## Finding the pressure that gives Ta (bcc) a chosen bulk modulus

We want to find the pressure at which Ta (bcc) has a bulk modulus of 220.87 GPa, within 3.00 GPa. To find it, we use calculations with PET-OMAD-S, carried out in UPET. Calculations are available only at the following settings: 0, 4, 8, 12 and 16 GPa.

The search begins at 0 GPa, where the result is 177.34 GPa. Since the first run already sat at one end of the range of settings and its value was too low, the remaining candidates all lie on one side of it. Of these, 4 GPa comes next, and it gives 191.14 GPa. A linear estimate from the last two runs puts the target at about 12.6 GPa. The nearest setting we can use is 12 GPa, and it gives 219.85 GPa. The result lies within the tolerance, so no further runs are needed.